For Fe2CoNi (P-6m2), the task is to tune the biaxial strain in the (11-20) plane until the maximum atomic spin moment is 2.04 μB, within 0.01 μB. Each setting is calculated with PBEsol in VASP 6.6.1. The setup allows runs at -1, 0, +1 and +2 % only, and nothing in between.

At −1 %, the starting point, the result is 1.95 μB. The first run already used the setting at the end of the range, and its value came out too low. Only settings on one side remain, so the next run used +1 %, which gave 2.15 μB. A linear estimate from the two most recent runs gives about −0.1 %. The nearest available setting is 0 %, which yields 2.04 μB. That result falls inside the tolerance, and the search ends after three runs.